Objective: find the biaxial strain in its plane at which the maximum zone-centre phonon frequency without LO shift of GaS (single layer) reaches 352.2 cm⁻¹ within 1.0 cm⁻¹. Each run is a PET-OMat-S calculation in UPET 0.3.1. Runs are available only at the following settings: -1.2, 0, +1.2 and +2.4 %.

The first run is made at 0 % and gives 343.5 cm⁻¹. This is below the target. One run does not show in which direction to move, so a second run is made at +1.2 %. It gives 335.5 cm⁻¹. A straight line through the two most recent results crosses the target at approximately -1.3 %. Calculated at -1.2 %: 352.0 cm⁻¹. The search is terminated: the tolerance is satisfied after three runs.